The question is which of 8 films that contain silicon has an ionisation energy of 4.549 eV, within 0.100 eV. The ionisation energy is calculated with r2SCAN in VASP, one candidate at a time. For each candidate, the mean nearest-neighbour distance is available from earlier calculations:

```
candidate,crystal structure,film,mean nearest-neighbour distance (Å)
K2PtSi2(11-20),P-3m1,8.6 Å,2.64
Cu2SiSeS2(010),Imm2,16.5 Å,2.19
TiSi(100),Pnma,6.5 Å,2.44
MgSiO3(0001),R-3,9.1 Å,1.80
SiGe2C(11-20),P3m1,3.5 Å,1.97
TiSiO4(100),C2/m,8.9 Å,1.78
ZnSiO3(11-20),R3m,7.8 Å,1.74
LiInSi2O6(001),C2/c,10.1 Å,1.68
```

Going by earlier results for films that contain silicon, those with a larger mean nearest-neighbour distance mostly have a lower ionisation energy. This guides which one to try.

Starting with MgSiO3(0001), the result is 5.204 eV.

With the last result too high, SiGe2C(11-20) follows (mean nearest-neighbour distance 1.97 Å, which is larger), and it gives 4.578 eV.

This crystal matches 4.549 eV within tolerance, which ends the search.